Adjusting the electron affinity of CdS (wurtzite) by thickness of a film with (10-10) faces

At which thickness of a film with (10-10) faces does CdS (wurtzite) have an electron affinity of 4.54 eV, within 0.02 eV? Calculations with PBE in GPAW 26.7.0 provide the answer. We cannot choose the setting freely, because runs are possible only at 7.3, 10.9, 14.5 and 18.2 Å.

The search begins at 18.2 Å, where the value is 4.69 eV. Since the first run, made at the end of the range, gave a value that was too high, every setting that could lower it lies on the same side. We take 14.5 Å next and find 4.62 eV. The last step went the right way but not far enough, so the next run is at 10.9 Å, further on. It gives 4.53 eV. This is within the tolerance of the target, so the search ends here.